The aim was a minimum direct gap of 2.56 eV for ZrSi4GeN8 (Pm), within 0.01 eV, by adjusting the strain along [001] under uniaxial stress. All runs were PBE calculations in the unnamed code. We can run at 0, +1, +2 and +3 %, but not at anything in between or beyond those.

A first calculation at 0 % came out at 2.61 eV. The first run used a setting at one end of the range, and its result was too high. That leaves only the settings on one side, so I tried +2 % next, which gave 2.51 eV.

A straight line through the last two runs reaches the target at about +1.0 %. The nearest available setting is +1 %, which gave 2.56 eV. That falls within the tolerance, so no further runs were needed.